The question was at which share of Ge replaced by Si the lattice parameter a of Fe2GeSn (P-6m2) comes to 5.067 Å, within 0.004 Å. I answered it by calculations with PET-OMat-S in UPET. Runs are possible only at the following settings: 0, 33.3, 66.7 and 100 %.

I began at 0 %, which gave 5.150 Å. With the extreme setting of the first run giving too high a result, every remaining candidate lay on a single side of it. Of these, 66.7 % was tried next, and the calculation returned 5.123 Å. This was a step in the right direction but not a sufficient one, so I went on to 100 %. It gave 5.070 Å. As this is within the tolerance, no further runs were needed. The search took three runs in total.